Using VASP 6.6.1 at the r2SCAN level, we searched for the pressure giving B4AsP2N (Amm2) a mean nearest-neighbour distance of 1.7983 Å, within 0.0020 Å. Calculations can only be run at the following settings: 0, 4, 8 and 12 GPa.

A first calculation at 12 GPa yields 1.7663 Å. At this stage the value is too low. Given that pressure usually brings the atoms closer together, the next setting is 4 GPa, at 1.7871 Å. Drawing a straight line through the last two results suggests about -0.3 GPa. The nearest setting we can use is 0 GPa, giving 1.7986 Å. That meets the tolerance, and the search finishes after three runs.